Among 15 crystals of three elements, we look for one with a band gap of 1.3 eV ± 0.2 eV. Candidates are calculated one by one with PBEsol+D3(BJ)-ATM in the unnamed plane-wave code.

The candidates and their known mean atomic masses:

| candidate | mean atomic mass (u) |
|---|---|
| Al3AsP2 (P3m1) | 36.30 |
| NaMgAs (P4/nmm) | 40.74 |
| ReMoS4 (P-6m2) | 68.40 |
| ZrTiO4 (I-4m2) | 33.85 |
| GaInSe2 (P-6m2) | 85.62 |
| NbMo3S8 (P-6m2) | 53.10 |
| LiAlO2 (P4_12_12) | 16.48 |
| LaCuO2 (R-3m) | 58.61 |
| ZnHg3Te4 (P-43m) | 147.19 |
| YAlO3 (I4/mcm) | 32.78 |
| Ga4SbP3 (P-43m) | 61.70 |
| SiCO4 (Cmmm) | 17.35 |
| GaAlN2 (P-4m2) | 31.18 |
| TiReS4 (P-6m2) | 60.39 |
| LiHO (P4/nmm) | 7.98 |

Among crystals of three elements, a higher mean atomic mass has mostly gone with a smaller band gap in earlier results, and the search uses this. We begin with TiReS4. Its band gap comes out as 0.0 eV. Since the value falls short of the target, we pick YAlO3, with a lower mean atomic mass of 32.78 u. Its result is 3.6 eV. Drawing a straight line through the last two points gives a mean atomic mass of about 50.42 u for the target. NbMo3S8, with 53.10 u, is the nearest remaining candidate and gives 0.0 eV. The last two results, joined by a straight line, point to a mean atomic mass of roughly 45.76 u. Among those left, NaMgAs is closest at 40.74 u, and its result is 1.2 eV. After four runs, NaMgAs reaches 1.2 eV, close enough to 1.3 eV.